## Dependence of the minimum direct gap of ZnSe (wurtzite) on biaxial strain in the (0001) plane

The question is which biaxial strain in the (0001) plane brings the minimum direct gap of ZnSe (wurtzite) to 1.12 eV, within 0.02 eV. It is answered by PBE calculations carried out with VASP 6.6.1. Runs are available at -1, 0, +1 and +2 % and at no intermediate or further settings.

The run at +2 % is the first and gives 1.06 eV. With the first run at the edge of the range giving too low a value, the search could only move in one direction. +1 % was therefore used next and gave 1.16 eV. The search ends without a setting that fits. Between +1 % and +2 %, two neighbouring settings, the result passes 1.12 eV, yet neither is close enough. The best is +1 % at 1.16 eV. Interpolating linearly gives about +1.4 % for the target.